### Search over strain along [0001] under uniaxial stress for a target volume per atom in AlGaIn2Se6 (R3)

We asked at which strain along [0001] under uniaxial stress the volume per atom of AlGaIn2Se6 (R3) reaches 24.43 Å³, to within 0.03 Å³, and answered this with PBE calculations in the unnamed plane-wave code. Runs could be performed only at 0, +1, +2 and +3 %.

A first run at 0 % gives 24.11 Å³.

Our value is too low. We know that stretching a crystal usually gives it more volume, so the next setting to try is +1 %, and it yields 24.24 Å³.

Fitting a straight line to the last two points gives an estimate of about +2.5 %. The next run is at the nearest available setting, +2 %, and gives 24.37 Å³.

This moved toward the target but fell short of it. Going further, to +3 %, gives 24.51 Å³.

Settings +2 % and +3 % are adjacent, and their results enclose the target of 24.43 Å³. Neither is close enough, however. The best available choice is +2 %, which gives 24.37 Å³. Drawing a straight line between the two results, one would expect the target near +2.4 %.